### Which of the crystals that contain sulfur has the wanted band gap?

Using WC in Quantum ESPRESSO, we search 13 crystals that contain sulfur for one with a band gap of 3.3 eV, allowing a deviation of 0.1 eV. Candidates are calculated one at a time.

Here are the candidates with their mean atomic mass, which is known in advance.

```
candidate            mean atomic mass (u)
LaS (rock salt)                     85.48
LiHS (Pmc2_1)                       13.34
GeS2 (I-42d)                        45.58
CuCSN (P6_3mc)                      30.41
Rb2S (antifluorite)                 67.67
GeBiSbS4 (I-4m2)                    75.94
Li2S (antifluorite)                 15.31
LiZnAgS2 (I-4m2)                    48.86
Zn6TeSe3S2 (P3m1)                   68.41
La3Te2S (I4/mmm)                   117.33
CdHgSeS (P3m1)                     106.01
ScS (rock salt)                     38.51
Al2S3 (R-3c)                        30.03
```

We can narrow the search with a trend seen in earlier results for crystals that contain sulfur: those with a higher mean atomic mass mostly have a smaller band gap. The first candidate is Rb2S, with a band gap of 2.1 eV. The value lies below the target. We therefore choose a crystal with a lower mean atomic mass, namely ScS (38.51 u), which gives 0.0 eV. The result for ScS went the wrong way, despite the rule of thumb. The mean atomic mass alone does not settle the question, so we keep searching. Since the result is below the target, we look for a lower mean atomic mass. LiHS, at 13.34 u, gives 3.3 eV. This result meets the tolerance, so this crystal is the one we wanted.